The exercise asked which of 8 films with (001) faces had an ionisation energy of 5.698 eV, within 0.080 eV. The ionisation energy was calculated with LDA in VASP, one candidate at a time. All crystal structures had been relaxed beforehand with r2SCAN. From earlier calculations, the band gap was available for all candidates, as shown here.

| candidate | crystal structure | film | band gap (eV) |
|---|---|---|---|
| Sc2AlN3(001) | I4/mmm | 6.5 Å | 0.6 |
| SrS(001) | rock salt | 14.9 Å | 2.3 |
| NaAgCl2(001) | – | 11 Å, Na at the surface | 1.6 |
| Al4GeO8(001) | C2/m | 7.6 Å | 1.9 |
| CsAgCl2(001) | Cmcm | 5.5 Å | 2.7 |
| Pb3Se2S(001) | Immm | 12.8 Å | 0.9 |
| RbCl(001) | rock salt | 13.4 Å | 4.5 |
| CaZnF4(001) | I4_1/a | 11.0 Å | 4.9 |

Among films with (001) faces, earlier results showed that the ionisation energy was mostly higher where the band gap was larger. The search followed this trend. A first run was made for RbCl(001), giving 6.231 eV. The last value exceeded the target, so CsAgCl2(001), with its smaller band gap of 2.7 eV, was calculated next, giving 5.736 eV. This crystal fell within the tolerance, so the search was complete after two runs.